C-axis product of resistivity and mean free path of AlNi (CsCl type) as a function of biaxial strain in the (001) plane

The aim is the biaxial strain in the (001) plane giving AlNi (CsCl type) a c-axis product of resistivity and mean free path of 7.268 ×10⁻¹⁶ Ω m², within 0.010 ×10⁻¹⁶ Ω m², found by r2SCAN calculations in the unnamed plane-wave code. The computed data cover only the settings -1.5, -0.75, +0.75 and +1.5 %.

At +0.75 % the result is 7.395 ×10⁻¹⁶ Ω m².

This is too high, and the direction is not yet known, so a second run is made at -1.5 %, giving 7.175 ×10⁻¹⁶ Ω m².

By a straight line through the two latest runs, the target lies at about -0.55 %, so -0.75 % is next, giving 7.269 ×10⁻¹⁶ Ω m².

This meets the target within the tolerance and concludes the search.